Calculations with MACE-MPA-0 in MACE 0.3.16 are used to identify which of 9 crystals of space group R3 reaches a Young's modulus of 236.4 GPa, within 5.0 GPa. The candidates are treated one at a time.

The following table gives the volume per atom for every candidate, taken from earlier calculations.

| candidate | volume per atom (Å³) |
|---|---|
| BaScAlB2O7 | 16.6 |
| Sc2AlGaS6 | 19.7 |
| BaAl2SnO6 | 11.8 |
| TiAl2GaO6 | 9.5 |
| NaLi3Nb2Sb2O12 | 11.3 |
| LuYScAlO6 | 12.1 |
| MgZn5O6 | 12.4 |
| InCo4Ge3 | 13.3 |
| AlFeBi2O6 | 12.4 |

In crystals of space group R3, as earlier calculations show, a larger volume per atom mostly coincides with a lower Young's modulus. The search takes this tendency as its guide.

1. The first candidate is Sc2AlGaS6, whose Young's modulus comes out as 84.7 GPa.
2. The last result lies below the target, which points to a crystal with a smaller volume per atom. LuYScAlO6, at 12.1 Å³, produces 200.5 GPa.
3. Linear estimation gives a volume per atom of about 9.7 Å³ for the target. Among the candidates left, TiAl2GaO6 lies nearest at 9.5 Å³, and its result is 237.9 GPa.

With this value close to 236.4 GPa, the search has found its crystal after three runs.